This brief looks among 9 crystals that contain oxygen for one with a band gap of 3.64 eV, with a tolerance of 0.20 eV. Runs use LDA in the unnamed code, one candidate at a time. The table shows the mean atomic mass, which is known for all candidates.

\begin{tabular}{lrr}
\hline
candidate & structure & mean atomic mass (u) \\
\hline
TiO2 & P2\_1/c & 26.62 \\
SiO2 & Ia-3 & 20.03 \\
BaO & rock salt & 76.66 \\
SiO2 & Cm & 20.03 \\
SrZrO3 & Imma & 45.37 \\
BaO & zinc blende & 76.66 \\
Na2CrO4 & Cmcm & 23.14 \\
PbO2 & P4\_2/mnm & 79.73 \\
LiTaO3 & P4/mbm & 47.18 \\
\hline
\end{tabular}

For crystals that contain oxygen, earlier results show mean atomic mass and band gap mostly moving in opposite directions: a higher mean atomic mass usually means a smaller band gap. I pick candidates accordingly.

The first candidate is BaO (rock salt), and its band gap comes out as 1.69 eV. Since the value falls short, I move to a lower mean atomic mass and choose SrZrO3 (45.37 u). The result is 3.63 eV. This crystal fits the requirement. Search complete.